The aim here is to find the biaxial strain in the (001) plane at which ZrHfSn2S8 (Pm) has a density of 4.83 g/cm³, give or take 0.01 g/cm³, using calculations with PBE+D3(BJ) in the unnamed plane-wave code. The calculations can only be run at a fixed set of settings, however: -2, -1, 0, +1 and +2 %.

A first calculation at -1 % comes out at 4.79 g/cm³.

Because stretching a crystal usually lowers its density, a value that is too low points towards -2 %. Running that setting yields 4.83 g/cm³.

That lies within the tolerance, and no further runs are needed.